Calculations with PET-OMat-S in UPET are used to find out which share of Hf replaced by Zr brings the maximum zone-centre vibration frequency of HfWN2 (P-6) to 664.4 cm⁻¹, to within 0.8 cm⁻¹. Calculations can only be carried out at the following settings: 0, 33.3, 66.7 and 100 %.

A first run is made at 66.7 %, and it gives 652.2 cm⁻¹. The value is below the target. Since a single run does not show the direction, a second run at 0 % is needed, and it gives 668.4 cm⁻¹.

Since the target falls between the values at 0 % and 66.7 %, a run is made at 33.3 %, which lies in between. This gives 664.3 cm⁻¹. Since this lies within the tolerance, no further runs are needed.